For Al3In5AsP7 (Cm), we are looking for the biaxial strain in the (001) plane that gives a strain normal to the plane of 1.589 % within 0.300 %. Each run is a PBEsol calculation in VASP 6.6.1. The available settings are -3, -1.5, +1.5 and +3 %, and nothing in between can be run.

At -3 %, the starting point, the result is 3.208 %. So far the result is too high. Since a crystal that is stretched in a plane usually gets thinner across it, we moved to -1.5 % next, and that gave 1.625 %. That is within the tolerance, so the search ends here after two runs.